# Determining the biaxial strain in the (0001) plane that yields a target in-plane stress in HfSiC2 (P3m1)

The question considered here is which biaxial strain in the (0001) plane brings the in-plane stress of HfSiC2 (P3m1) to 5.377 GPa, to within 1.000 GPa. It is answered by calculations in UPET with PET-MAD-S 1.6. Runs were possible at -3, -1.5, +1.5 and +3 % only, and the discussion below is confined to these settings.

The first calculation, at +3 %, gives 9.820 GPa.

At +1.5 %, the calculation gives 5.317 GPa. This setting was selected because the preceding value was too high and because more stretching needs more tensile stress. The result agrees with the target of 5.377 GPa to within the tolerance, so no further runs are required.